Below, 9 crystals that contain oxygen are examined one at a time until one has a density within 0.1 g/cm³ of 1.7 g/cm³. Each density is calculated with LDA in SIESTA. The table below gives the mean atomic mass of every candidate, which is known beforehand.

```
candidate	structure	mean atomic mass (u)
MgIn2O4	spinel	45
Na2O	Pn-3m	21
YAlO3	R-3c	33
HfV2WO8	Pmmm	49
Ir2WMoO10	Cm	59
Na2TaNbO6	R-3	42
CsAlO2	Fd-3m	48
ZrHfTiSiO8	P2	39
MgAgBO3	P6_3/mmc	32
```

In earlier results for crystals that contain oxygen, the density was mostly higher when the mean atomic mass was higher. The next candidate is chosen with this in mind.

The first candidate is MgAgBO3, whose density comes out at 5.2 g/cm³. Since the result exceeds the target, the next choice is Na2O, whose mean atomic mass of 21 u is lower. It yields 1.7 g/cm³. That matches the target of 1.7 g/cm³, so this crystal is the one sought.